**Adjusting biaxial strain in the (110) plane to reach a target in-plane stress in TiN (rock salt)**

The task is to find the biaxial strain in the (110) plane that brings the in-plane stress of TiN (rock salt) to -4.8 GPa within 1.0 GPa. To this end, calculations were performed with MEAM in LAMMPS. Calculations can be carried out only at the following settings: -1.5, -0.75, +0.75 and +1.5 %.

The initial run was made at +0.75 % and produced 4.8 GPa. Because more stretching needs more tensile stress, a value that is too high indicates which side of the range to pursue. The run at -1.5 % was chosen on that basis and yields -10.6 GPa.

A linear estimate from the last two results places the target at about -0.65 %. The run was made at -0.75 %, the closest setting available, and yielded -5.1 GPa. The result is within the tolerance, so no further runs are required.